The minimum direct gap of 14 crystals that contain sodium is calculated one candidate after another with HSE06@PBE in GPAW 26.7.0, until one is within 0.20 eV of 1.81 eV. The crystal structures had been relaxed with PBE before these calculations. Known values of mean atomic mass for each candidate are given in the table.

```
candidate,mean atomic mass (u)
RbNaAu6S4 (Cm),118.21
NaBiS2 (R-3m),74.02
NaLiCl2 (R-3m),25.21
NaLiO (P6_3/mmc),15.31
NaAu3Se2 (P-3m1),128.64
NaNO3 (R-3c),17.00
NaSrLaWO6 (F-43m),52.94
NaNbBi2O6 (P4mm),62.98
NaAlO2 (R-3m),20.49
KNaH2S2 (Pm),21.37
NaSnIBr2 (P4/mmm),85.68
NaO (P-62m),19.49
K4NaCl5 (C2/m),35.66
NaLiC2 (Imm2),13.49
```

The choice was guided by earlier results for crystals that contain sodium, in which a higher mean atomic mass mostly comes with a smaller minimum direct gap.

The first candidate is K4NaCl5, with a minimum direct gap of 6.29 eV. Because the result is too high, NaAu3Se2 is calculated next, as its mean atomic mass of 128.64 u is higher. It gives 1.79 eV. The search ends here, as this crystal fits the target. In total, two runs were made.